Finding the biaxial strain in the (0001) plane that gives Fe2BiSbO6 (R3) a chosen strain normal to the plane

The task is to find the biaxial strain in the (0001) plane at which the strain normal to the plane of Fe2BiSbO6 (R3) reaches -0.6 %, within 0.1 %. We answer this with PBEsol calculations in VASP. Calculations are available only at the following settings: -1.5, -0.75, +0.75 and +1.5 %.

A first run at -1.5 % yields 1.5 %.
So far the result is too high, and a crystal that is stretched in a plane usually gets thinner across it. The search therefore moves to -0.75 %, on the side that corrects this, and obtains 0.7 %.
A straight line through the last two runs reaches the target at about +0.47 %. The nearest setting available is +0.75 %, which gives -0.7 %.
Since this is close enough to -0.6 %, within the tolerance, no further runs are needed. The search took three runs in total.